Calculations with PET-MAD-S 1.6+D3(BJ) in UPET are used to find the pressure that gives H2C11OF4 (P-1) a lattice parameter a of 4.787 Å, with a tolerance of 0.009 Å. Runs are available at 0, 2, 4 and 6 GPa and at no intermediate or further settings.

The first run, at 6 GPa, gives 4.765 Å.

The result so far is too low. Since pressure usually shortens the lattice parameters, the next run used 4 GPa, which gave 4.811 Å. The results for the neighbouring settings 4 GPa and 6 GPa enclose 4.787 Å, but both miss it by more than the tolerance. The search therefore finds no suitable setting. The closest value is 4.765 Å for 6 GPa, and a straight line between the two results gives about 5.0 GPa.